The pressure at which Lu2NbVO8 (C2) attains a chosen lattice parameter c

The aim here is to find the pressure at which Lu2NbVO8 (C2) has a lattice parameter c of 4.9738 Å to within 0.0030 Å. We address this with PBEsol in VASP. Runs are available at 0, 1.5, 3 and 4.5 GPa and at no other settings.

Our first calculation was done at 0 GPa. It yields 5.0073 Å. The value so far is too high. Since pressure usually shortens the lattice parameters, the next run moved to 3 GPa, which gave 4.9546 Å. The linear estimate based on the last two runs is about 1.9 GPa. Running at 1.5 GPa, the nearest setting on offer, gives 4.9757 Å. This is within the tolerance of the target value, so the search ends here after three runs.